In this example we search 10 crystals of space group P4mm for one with a maximum zone-centre phonon frequency without LO shift of 751.6 cm⁻¹, within 20.0 cm⁻¹. Each candidate's maximum zone-centre phonon frequency without LO shift is calculated in turn with PBE in VASP.

The table below lists the mean atomic mass of each candidate, which is already known.

```
candidate   mean atomic mass (u)
Sr2TiSnO6                  43.78
CsNaHI                     70.95
HfAlCu2                    83.14
WMoO6                      46.97
ZrSnPb2O6                  72.03
TiTaAlRu                   89.22
TiTaCuRu                   98.36
ZnAl3FeNi3                 47.28
Hf3TiC2N2                  79.42
ZrTiGe2O6                  38.03
```

A helpful pattern from earlier results on crystals of space group P4mm is that a higher mean atomic mass usually comes with a lower maximum zone-centre phonon frequency without LO shift. We follow it when choosing.

We begin with ZnAl3FeNi3, which gives a maximum zone-centre phonon frequency without LO shift of 368.8 cm⁻¹.

That falls short of the target, so we choose a candidate with a lower mean atomic mass, namely Sr2TiSnO6 at 43.78 u. The calculation gives 763.6 cm⁻¹.

This lies within the tolerance, so we have found our crystal after two runs.